Thickness of a film with (100) faces and the mean nearest-neighbour distance of YSc4N5 (C2/m)

At which thickness of a film with (100) faces does the mean nearest-neighbour distance of YSc4N5 (C2/m) reach 2.180 Å, within 0.007 Å? This is answered by calculations with r2SCAN in VASP. Calculations are available only at the following settings: 4.6, 9.3, 13.9 and 18.6 Å.

We begin at 4.6 Å, which yields 2.030 Å. Since the first run sat at the end of the available range and fell short of the target, the remaining candidates all lie on one side. 13.9 Å is taken next and yields 2.156 Å. The change was in the right direction but too small. Going on to 18.6 Å gives 2.175 Å. Since this value is within the tolerance, no further run is needed. In total, the search took three runs.